Calculations with MACE-MPA-0 in MACE 0.3.16 are used to determine the pressure at which CoNiSi2 (Pmc2_1) has a density of 6.45 g/cm³, to within 0.02 g/cm³. No settings other than 0, 3, 6, 9 and 12 GPa were considered in the runs.

A first calculation at 0 GPa gives a value of 6.08 g/cm³.

The current value is too low, and the physics offers a clear guide here: pressure raises the density. Following this, the search turns to 3 GPa, where the value is 6.18 g/cm³.

A straight line through the last two runs reaches the target at about 11.1 GPa. The nearest available setting is 12 GPa, which gives 6.45 g/cm³.

With the result now inside the tolerance, the search ends. It required three runs in all.